We have 10 crystals that contain phosphorus and want one with a density of 4.95 g/cm³, within 0.10 g/cm³. The density is calculated for one candidate at a time, with LDA using VASP 6.6.1. Each candidate's mean atomic mass is known in advance. The values are as follows.

```
candidate,structure,mean atomic mass (u)
AlGa2P3,Cm,43
Al2InBP4,Pm,38
MgP2O6,C2/m,20
Ta2Nb2AsP3,C2,89
Al2InP3,P3m1,44
Cu2PBrN2,P-6m2,44
BaCuP,P6_3/mmc,77
Al2Ga3P5,Cm,42
CdGeP2,I-42d,62
Ga3AsP2O12,C2,30
```

For crystals that contain phosphorus, a higher mean atomic mass has mostly gone together with a higher density in earlier results. We use this to decide which candidate to try.

The first candidate is Ta2Nb2AsP3, with a density of 9.46 g/cm³.

Too high. Al2Ga3P5, with a lower mean atomic mass of 42 u, comes next. It yields 3.50 g/cm³.

That is too low, so the next candidate should have a higher mean atomic mass: CdGeP2, at 62 u. It gives 4.70 g/cm³.

As the value falls short of the target, a crystal with a higher mean atomic mass is chosen next. This is BaCuP, at 77 u, and the result is 5.81 g/cm³.

After four runs, it is worth taking stock. The rule behind the search, together with the values computed so far, places the wanted mean atomic mass between 62 u and 77 u. None of the candidates left to try has a value in that interval, so the search stops at this point. Of the crystals computed, CdGeP2 came closest, at 4.70 g/cm³.